In search of the right pressure: the lattice parameter a of SiCO4 (C2)

At which pressure does the lattice parameter a of SiCO4 (C2) reach 8.747 Å, within 0.040 Å? Calculations with SevenNet-l3i5 in SevenNet 0.13.0 are used to answer this question. Within this study, a crystal can be computed at 0, 2.5, 5 and 7.5 GPa only.

The search begins at 7.5 GPa, where the result is 8.313 Å.

It is well established that pressure usually shortens the lattice parameters. As the current result was too low, the setting 2.5 GPa was the sensible next choice, and it returned 8.728 Å. The value is acceptably close to 8.747 Å, and no further runs are required.